Tuning the lattice parameter b of HfSi2 (Cmcm) by share of Hf replaced by Zr

The share of Hf replaced by Zr required for HfSi2 (Cmcm) to have a lattice parameter b of 3.6672 Å, within a tolerance of 0.0010 Å, is found through a series of r2SCAN calculations in the unnamed plane-wave code. Calculations are available only at the settings 0, 25, 50, 75 and 100 %.

A first calculation at 50 % yields 3.6553 Å. The value is below the target, but one result cannot show how the setting should change. A second run at 75 % gives 3.6616 Å. By a linear estimate through the last two points, the target lies at about 97 %. The next run therefore uses 100 % and gives 3.6678 Å. This satisfies the tolerance, which concludes the search.